# Volume per atom of CuAu7 (C2/m) as a function of biaxial strain in the (100) plane

The aim was to find the biaxial strain in the (100) plane at which the volume per atom of CuAu7 (C2/m) reached 16.24 Å³, within 0.02 Å³. This was answered with EAM calculations in LAMMPS. No runs were possible between or beyond the listed settings, which were 0, +1, +2 and +3 %.

The first run, at 0 %, gave 16.01 Å³.

The value so far was too low. Since stretching a crystal usually gives it more volume, the next run used +2 %, which gave 16.23 Å³.

The result fell within the tolerance, and no further runs were needed.